# Tuning the lattice parameter a of PbBi2Te4 (I-4m2) by pressure

We search for the pressure at which the lattice parameter a of PbBi2Te4 (I-4m2) reaches 6.1382 Å within 0.0100 Å, computing each run with PBEsol in GPAW 26.7.0. We restrict the calculations to the settings 0, 1.5, 3 and 6 GPa, since the setup admits no others.

Starting at 0 GPa, we find 6.2628 Å.

The current value is too high. Since pressure usually shortens the lattice parameters, the search moves to 3 GPa, which gives 6.1437 Å.

With this result inside the tolerance around the target of 6.1382 Å, the search concludes after two runs.